Search over pressure for a chosen lattice parameter a in RbLuAsI (R3m)

Search over the pressure for RbLuAsI (R3m), target lattice parameter a 4.2639 Å, tolerance 0.0070 Å. Method PBEsol, program unnamed. Only the following settings are open for runs: 0, 1, 2 and 4 GPa.

Starting at 2 GPa, the result is 4.1839 Å.
So far the value is too low. The next run uses 0 GPa, chosen because pressure usually shortens the lattice parameters. It gives 4.2631 Å.
The target was 4.2639 Å, and this result is within tolerance. Done.